# Finding the pressure that gives CaSbCN (R3m) the wanted lattice parameter c

The question is at which pressure the lattice parameter c of CaSbCN (R3m) reaches 17.4821 Å, within 0.0030 Å. We answer it with PBEsol calculations in the unnamed plane-wave code. The set of possible runs is limited to 0, 0.5, 1 and 1.5 GPa.

We start at 1.5 GPa and get 17.4410 Å. The value so far is too low. We know that pressure usually shortens the lattice parameters, so the next setting should lie on the side that corrects this. That points to 0.5 GPa, which gives 17.4825 Å. Since this is within the tolerance of the target value, there is no need for another run. Interpolating between the runs, we'd hit exactly 17.4821 Å at about 0.510 GPa.